For Ta3N5 (Cmcm), the share of Ta replaced by Nb is to be found at which the band gap comes to 1.18 eV, with a tolerance of 0.05 eV. The runs are done with PBE in CP2K 2026.2. The crystal structures had been relaxed with PBEsol before these calculations. Runs can be performed at the following settings only: 0, 33.3, 66.7, 83.3 and 100 %.

First, 83.3 % is tried. This gives 0.82 eV. Too low a value is found, but one run does not show the direction. A second run at 33.3 % gives 1.02 eV. The search is continued in the same direction, to 0 %. This gives 1.29 eV. Since no setting lies between 0 % and 33.3 %, and neither of their results is within the tolerance of the target, the search stops here. The target of 1.18 eV is bracketed by the two results. The closest result is 1.29 eV, at 0 %, and a straight-line estimate gives about 14 % for 1.18 eV.